## On the strain along [0001] under uniaxial stress required for a given band gap of MoSeS (P-3m1)

This problem asks for the strain along [0001] under uniaxial stress that brings the band gap of MoSeS (P-3m1) to 0.658 eV, within 0.010 eV. Each run is a PBE+D3(BJ) calculation in VASP. Only the settings 0, +1.5, +3 and +4.5 % are available for the runs.

Starting at 0 %, the calculation gives 0.573 eV. The first run, at the extreme setting, gave a value that was too low, which leaves only one direction open. The run at +3 % comes next and yields 0.741 eV. A straight line through the last two runs reaches the target at about +1.5 %. The nearest available setting is +1.5 %, which gives 0.658 eV. The result at +1.5 %, 0.658 eV, lies within the tolerance. The search therefore ends after three runs.